The question considered is which of 8 crystals of space group Pm reaches a maximum zone-centre phonon frequency without LO shift of 457.2 cm⁻¹, with a tolerance of 20.0 cm⁻¹. The maximum zone-centre phonon frequency without LO shift is computed candidate by candidate, with PET-OMat-S in UPET. The mean nearest-neighbour distance of each candidate is known from earlier calculations and is listed below.

```json
[
  {"candidate": "ZrNiPt2Ge4", "mean nearest-neighbour distance (Å)": 2.5127},
  {"candidate": "ZrSi4GeN8", "mean nearest-neighbour distance (Å)": 1.7718},
  {"candidate": "Ta2NbBiO10", "mean nearest-neighbour distance (Å)": 1.9396},
  {"candidate": "Al4SeS3", "mean nearest-neighbour distance (Å)": 2.3367},
  {"candidate": "Hf3VB4", "mean nearest-neighbour distance (Å)": 2.1231},
  {"candidate": "Ni2PdSi4Ge", "mean nearest-neighbour distance (Å)": 2.3533},
  {"candidate": "HfNi3Si3Ge", "mean nearest-neighbour distance (Å)": 2.3954},
  {"candidate": "Cu3Ag7Pd2Sn4", "mean nearest-neighbour distance (Å)": 2.8031}
]
```

In earlier results for crystals of space group Pm, the maximum zone-centre phonon frequency without LO shift was mostly lower when the mean nearest-neighbour distance was larger. This tendency is used to select among the candidates. The first calculation, for Ni2PdSi4Ge, yields 376.8 cm⁻¹. This result is too low. A crystal with a smaller mean nearest-neighbour distance is therefore next. This is Al4SeS3, with a mean nearest-neighbour distance of 2.3367 Å. It gives 463.6 cm⁻¹. After two runs, Al4SeS3 is found to meet the target, with 463.6 cm⁻¹.